**Tuning the density of states near the Fermi level of CoNiO2 (R-3m) by thickness of a film with (11-20) faces**

Target: a density of states near the Fermi level of 0.974 states/eV per atom (within 0.020 states/eV per atom) for CoNiO2 (R-3m). The thickness of a film with (11-20) faces is varied and each setting is calculated with PBEsol in Quantum ESPRESSO. Calculations are available only at 4.2, 5.6, 7 and 8.3 Å.

The search begins at 5.6 Å with a result of 0.818 states/eV per atom. This is too low, and one run does not show which way to go, so a second run is made at 4.2 Å. It gives 0.976 states/eV per atom. This is within the tolerance of the target, and the search ends after two runs.